At which pressure does TaAl2 (P6_222) reach a change in volume per atom of -2.589 %, within 0.300 %? AM05 calculations in VASP answer this. The calculations can be run at 4, 8, 12 and 16 GPa and at no other setting.

At 12 GPa: -7.245 %. The value falls short of the target. A second run at 16 GPa, to find the direction, gives -9.173 %.

Drawing a straight line through the last two results gives roughly 2.3 GPa. The closest setting, 4 GPa, yields -2.719 %. The target of -2.589 % is met within the tolerance, and the search stops here.